## Matching a target ionisation energy within a set of films that contain aluminium

Using LDA in VASP, we look for a crystal with an ionisation energy of 5.39 eV, within 0.02 eV, among 12 films that contain aluminium. The candidates are calculated one by one. Before these calculations, all structures were relaxed with r2SCAN.

From earlier calculations we already know the band gap of every candidate. Here they are:

| candidate | crystal structure | film | band gap (eV) |
|---|---|---|---|
| GaAlAs2(11-20) | P3m1 | 16.0 Å | 1.06 |
| Al2Ga3Sb4As(100) | Imm2 | 8.6 Å | 0.44 |
| Al2GaAs3(11-20) | P3m1 | 8.0 Å | 1.07 |
| Al2In3As5(11-20) | R3m | 8.4 Å | 1.09 |
| Al2GaIn2P5(11-20) | R3m | 8.0 Å | 1.33 |
| AlInAs2(100) | Pmn2_1 | 8.3 Å | 1.20 |
| Al3GaP2N2(11-20) | P3m1 | 8.7 Å | 0.92 |
| AlGa3PN3(010) | Cm | 8.3 Å | 1.19 |
| Cs3AlF6(110) | Fm-3m | 13.0 Å | 4.98 |
| Al3InBAs5(11-20) | R3m | 3.9 Å | 1.47 |
| Al4GaAsP4(11-20) | R3m | 7.8 Å | 1.26 |
| Al2SbP(11-20) | P3m1 | 10.2 Å | 0.96 |

To choose the next candidate, we use a trend seen in earlier results for films that contain aluminium: those with a larger band gap mostly have a higher ionisation energy.

Our first run is for Al3GaP2N2(11-20), which gives 5.28 eV. The result is below the target. We therefore pick a crystal with a larger band gap, AlInAs2(100) (1.20 eV), and get 5.39 eV. The result is within the tolerance, and this crystal is the one the search was after.